The Drude plasma energy of Ag (fcc) is to be brought to 9.702 eV, within 0.030 eV, by adjusting the pressure. All runs use PBE+D3(BJ) in VASP. Results can be obtained at 0, 5, 10, 15 and 20 GPa. Intermediate or additional settings are not available.

A first calculation is made at 0 GPa, with the result 9.203 eV. An extreme setting was used for the first run, and the resulting value fell short of the target. The remaining settings all lie on one side of it. Of these, 5 GPa came next and gave 9.361 eV. A linear estimate from the last two results places the target near 15.8 GPa. At 15 GPa, the closest setting available, the value is 9.604 eV. On a linear estimate from the last two runs, about 19.0 GPa is required. The run at 20 GPa, closest to this, gives 9.708 eV. This lies within the tolerance, and the search ends here.